A crystal with a given maximum gap near the Fermi level among chlorine-doped crystals

Search over 15 chlorine-doped crystals for a maximum gap near the Fermi level of 1.06 eV within 0.10 eV. Method: r2SCAN in the unnamed plane-wave code, one candidate per run.

Known distances to the site's neighbours of the candidates, from earlier calculations:

```
candidate   crystal structure                                                               defect  mean distance to neighbours (Å)
KNbO3                    Amm2                                           Cl-doped, cell of 40 atoms                             2.51
NbAlO4                   Pbcn                                           Cl-doped, cell of 48 atoms                             2.37
SrTiO3                 P4/mmm  Cl-doped, +1.5% biaxial strain in the (001) plane, cell of 30 atoms                             2.37
MgZn3O4                  P3m1                                           Cl-doped, cell of 32 atoms                             2.40
BiSbTeSe2                   –                                    Cl-doped, sheet, cell of 35 atoms                             3.32
GeO2                 P4_2/mnm                                           Cl-doped, cell of 24 atoms                             2.28
Zn5HgSeS5                P3m1                                           Cl-doped, cell of 48 atoms                             2.58
SiGeO4                   Cmmm                                           Cl-doped, cell of 24 atoms                             2.19
Cd3Se2S                    Cm                                           Cl-doped, cell of 36 atoms                             2.81
GaN               zinc blende                                           Cl-doped, cell of 32 atoms                             2.47
KHF2                   I4/mcm                                           Cl-doped, cell of 32 atoms                             1.67
ZnInAsTe                  R3m                                           Cl-doped, cell of 28 atoms                             2.77
Li3AsO4                Pmn2_1                                           Cl-doped, cell of 32 atoms                             2.32
HfCu2Se3                 C2/m                                           Cl-doped, cell of 24 atoms                             2.88
Cu2ZnSnSe4                I-4                                           Cl-doped, cell of 40 atoms                             2.62
```

Earlier results for chlorine-doped crystals show that those with a larger distance to the site's neighbours mostly have a smaller maximum gap near the Fermi level. This guides the choice.

1. Start with Cl-doped SiGeO4: 2.93 eV.
2. Too high, hence Cl-doped Cu2ZnSnSe4, with distance to the site's neighbours 2.62 Å, which is larger. It gives 0.33 eV.
3. A linear estimate places the target near a distance to the site's neighbours of 2.50 Å. Of the remaining candidates, Cl-doped KNbO3 (2.51 Å) is closest and yields 2.02 eV.
4. A straight line through the last two results puts the target at a distance to the site's neighbours of about 2.57 Å. Nearest among those left is Cl-doped Zn5HgSeS5 (2.58 Å), which gives 1.05 eV.

So this crystal is the one sought.